**Screening crystals that contain selenium by band gap**

Using HSEsol in VASP, we calculate the band gap of 10 crystals that contain selenium one at a time until one reaches 2.970 eV, within 0.060 eV. The calculations start from crystal structures that LDA has already relaxed. For each candidate, the table gives the known mean atomic mass.

| candidate | structure | mean atomic mass (u) |
|---|---|---|
| HfHg2Se4 | I-4 | 127.9 |
| Hg2SnSe4 | I-4 | 119.4 |
| ZnHgSe2 | R3m | 106.0 |
| ZnHgSe2 | P-4m2 | 106.0 |
| ZnAl2Se2S2 | Cmm2 | 48.8 |
| Ag2Se | Cmcm | 98.2 |
| Cd4HgSeS4 | I-4m2 | 85.7 |
| CdSe | wurtzite | 95.7 |
| Zn6TeSe5 | R3 | 76.2 |
| Pb4TeSe3 | Imm2 | 149.2 |

Earlier results on crystals that contain selenium point to a trend: where the mean atomic mass is higher, the band gap is mostly smaller. This trend guides the choice.

Our first choice, Zn6TeSe5, yields 2.354 eV.

Since the value lies below the target, we move to a lower mean atomic mass and take ZnAl2Se2S2, at 48.8 u. It yields 3.003 eV.

So this is the crystal we want. The search takes two runs in total.